**Search over biaxial strain in the (100) plane for a given strain normal to the plane of ZrTi2Pb3O9 (Pmm2)**

The question is which biaxial strain in the (100) plane brings the strain normal to the plane of ZrTi2Pb3O9 (Pmm2) to −1.4 %, with a tolerance of 0.2 %. It is answered with r2SCAN calculations in VASP 6.6.1. The available settings are limited to -2, -1, +1 and +2 %.

The first run, at +1 %, gives −0.8 %. So far the result is too high. It is known that a crystal that is stretched in a plane usually gets thinner across it. This points to +2 % as the next setting, and it gives −1.5 %. This meets the target within the tolerance. The search ends after two runs.